Among 11 elemental crystals, one with a maximum zone-centre phonon frequency without LO shift of 206 cm⁻¹ ± 10 cm⁻¹ is sought. Each candidate is calculated in turn, using PBEsol in VASP.

Mean nearest-neighbour distance from earlier calculations, by candidate:

```
candidate  structure  mean nearest-neighbour distance (Å)
Pd              R-3m                                 2.73
Rh          P6_3/mmc                                 2.67
Si               R-3                                 2.36
Ag              R-3m                                 2.85
Ag            P6/mmm                                 2.70
Ba               hcp                                 4.34
C               Ia-3                                 1.46
Li              R-3m                                 3.04
Ru              Fmm2                                 2.58
Rh               hcp                                 2.66
In          I4_1/amd                                 3.04
```

Earlier results for elemental crystals show that those with a larger mean nearest-neighbour distance mostly have a lower maximum zone-centre phonon frequency without LO shift. This guides the choice of candidates. First candidate: Rh (P6_3/mmc). Its maximum zone-centre phonon frequency without LO shift is 253 cm⁻¹. Above target. Pd, whose mean nearest-neighbour distance is larger at 2.73 Å, gives 201 cm⁻¹. Pd meets the target of 206 cm⁻¹ with 201 cm⁻¹, after two runs.